We want to find the biaxial strain in the (001) plane at which Si (diamond) has a bulk modulus of 82.37 GPa, give or take 0.90 GPa. To get there, we run PBEsol in Quantum ESPRESSO. Keep in mind that the choices are -1.2, 0, +1.2 and +2.4 %. We can't do a run at any other setting.

Starting at 0 %, we get 93.85 GPa. We're over the target. To see which way things go, we try -1.2 %, and that gives 99.76 GPa. A linear estimate based on the last two runs says about +2.3 %. The nearest setting we have is +2.4 %, giving 82.66 GPa. That lands inside the tolerance around the target of 82.37 GPa, so we stop.

The table below lists every run described so far, in the order it was made.

\begin{tabular}{lr}
\hline
strain (\%) & bulk modulus (GPa) \\
\hline
0 & 93.85 \\
-1.2 & 99.76 \\
2.4 & 82.66 \\
\hline
\end{tabular}